Among 10 crystals that contain germanium, we want one whose band gap comes to 1.0 eV, within 0.1 eV. Calculations run one candidate at a time with HSE06 in VASP 6.6.1. All calculations start from structures relaxed with PBEsol. We already have the mean atomic mass for all candidates, as listed below.

| candidate | mean atomic mass (u) |
|---|---|
| MnGe (P2_13) | 63.78 |
| GeSnTe2 (P4/mmm) | 111.63 |
| HfTiGe2O6 (Amm2) | 46.76 |
| TiGeO4 (I-4m2) | 30.75 |
| Ca3GeS (Imma) | 44.98 |
| SiGePb2O8 (Pmmm) | 53.59 |
| GeSn2Te2S (P3m1) | 99.55 |
| ZnCu2GeTe4 (I-4) | 96.94 |
| Li2GeN2 (I4/mmm) | 22.90 |
| SiGe2Sn (P-4m2) | 73.01 |

Past results for crystals that contain germanium point the way: a higher mean atomic mass has mostly come with a smaller band gap, and the choice follows from that. We start with GeSnTe2, which gives a band gap of 0.0 eV. Too low a value calls for a lower mean atomic mass. The candidate ZnCu2GeTe4, with 96.94 u, is calculated next and gives 0.5 eV. Following a straight line through the two latest results, we aim for a mean atomic mass of about 82.25 u. That points to SiGe2Sn (73.01 u), which gives 0.6 eV. Below the target. MnGe has a lower mean atomic mass, 63.78 u, and gives 0.0 eV. This time the rule of thumb did not hold: MnGe took us further from the target. So the mean atomic mass is not all that matters here. The search goes on. With the result too low, Ca3GeS is selected for its lower mean atomic mass (44.98 u). Its calculated value is 1.1 eV. That fits the target of 1.0 eV, so this crystal is the answer.